For ScInN2 (R-3m), the biaxial strain in the (0001) plane is varied until the minimum direct gap is within 0.020 eV of 3.834 eV. All runs use GLLB-SC in GPAW. Crystal structures were relaxed with PBEsol before these calculations. The data set contains runs at -0.75, 0, +0.75 and +1.5 % and at no other settings.

The search starts at 0 %, which gives 3.963 eV.
The result is too high. A second point at +0.75 % is needed to establish the direction. It gives 3.832 eV.
This is within the tolerance, and the search ends.